**Screening crystals of space group Cm that contain oxygen for a target Debye temperature**

The question is which of 8 crystals of space group Cm that contain oxygen has a Debye temperature of 431.99 K, within 3.00 K. I calculate the Debye temperature with MACE-MPA-0 in MACE, one candidate at a time. The mean atomic mass is known for all candidates, as listed below.

| candidate | mean atomic mass (u) |
|---|---|
| MgZn5Al3GaO12 | 32 |
| MgZn6CdO8 | 41 |
| HfSiN2O | 50 |
| Ge4SN4O | 39 |
| MgGeO3 | 29 |
| Y2TiSiO7 | 33 |
| TiSiN2O | 24 |
| ZrSiN2O | 33 |

Among crystals of space group Cm that contain oxygen, a higher mean atomic mass mostly goes with a lower Debye temperature, according to earlier results. That guides which candidate I try. First comes MgGeO3. Its Debye temperature is 515.20 K. Too high, so I move to a higher mean atomic mass. Ge4SN4O has 39 u and comes out at 430.24 K. That is within the tolerance, so this is the crystal the search was for.